**Determination of the share of Al replaced by Ga at which AlH3 (Fd-3m) reaches a target band gap**

This search determines the share of Al replaced by Ga that brings the band gap of AlH3 (Fd-3m) to 0.36 eV, within 0.10 eV. Calculations use PBE and are performed in VASP 6.6.1. Runs are available only at the following settings: 0, 25, 50, 75 and 100 %.

Run 1, at 75 %: 0.74 eV. Since the value exceeds the target and a single point gives no slope, a run at 25 % follows. Result: 2.02 eV. Assuming a linear dependence between the last two runs gives 90 %. The closest setting available, 100 %, yields 0.32 eV. This meets the target within the tolerance, which concludes the search.